This section determines the biaxial strain in the (001) plane for which Ga3AlAs4 (Pm) has an in-plane stress of −3.392 GPa, with a tolerance of 0.300 GPa. The calculations were done with GPAW 26.7.0 at the PBEsol level. Only the settings -2, -1, +1 and +2 % can be run.

The first run, at +1 %, gives 1.576 GPa. Given that the present value is too high and that more stretching needs more tensile stress, the appropriate next setting is −1 %. It gives −1.698 GPa. The linear estimate is −2.0 %. The next run is therefore at −2 %, and it gives −3.519 GPa. The deviation from the target is within the tolerance, which ends the search.

All runs are summarised below in the order of execution.

| strain (%) | in-plane stress (GPa) |
|---|---|
| 1 | 1.576 |
| −1 | −1.698 |
| −2 | −3.519 |